We want to find the biaxial strain in the (0001) plane at which LiScS2 (R-3m) has an electronic permittivity of 7.51, give or take 0.02. To get there we run PBEsol calculations in the unnamed code. The settings we can run are -3, -2, -1 and 0 %, and those are the only ones available to us.

A first run at 0 % gives 7.20. Starting at the edge of the available settings gave a value below what we want. Nothing lies past that edge, so the search can only continue inward, with -1 %. That run gives 7.28.

Putting a straight line through the last two results puts the target at roughly -3.9 %. The closest setting is -3 %, and there we get 7.51. Close enough, so no further runs are needed.

For reference, the table collects all of those runs in sequence.

| strain (%) | electronic relative permittivity |
|---|---|
| 0 | 7.20 |
| -1 | 7.28 |
| -3 | 7.51 |